Choosing from crystals of space group C2 that contain nitrogen by band gap

Which of 11 crystals of space group C2 that contain nitrogen has a band gap of 1.5 eV, within 0.1 eV? I calculated the band gap for one candidate at a time, using PBE in VASP. Each candidate's mean atomic mass is known beforehand and listed here.

\begin{tabular}{lr}
\hline
candidate & mean atomic mass (u) \\
\hline
YSc4AlN6 & 32 \\
Ga4N3F3 & 38 \\
Mg3ZnSi2Sn2N8 & 34 \\
Nb4As3N & 76 \\
Ta4Nb2CN2 & 106 \\
Al2Ga2As3N & 54 \\
ZrHf2CN2 & 81 \\
Zr2Hf2TiWN6 & 71 \\
LiScN2O7 & 17 \\
ScAlIn2N4 & 45 \\
YSc4InN6 & 39 \\
\hline
\end{tabular}

Earlier results for crystals of space group C2 that contain nitrogen show that those with a higher mean atomic mass mostly have a smaller band gap. I used this to choose the candidates.

The first candidate is Mg3ZnSi2Sn2N8, with a band gap of 1.8 eV. Above the target. ScAlIn2N4 has a higher mean atomic mass, 45 u, and gives 1.5 eV. That meets the target of 1.5 eV, and the search stops after two runs.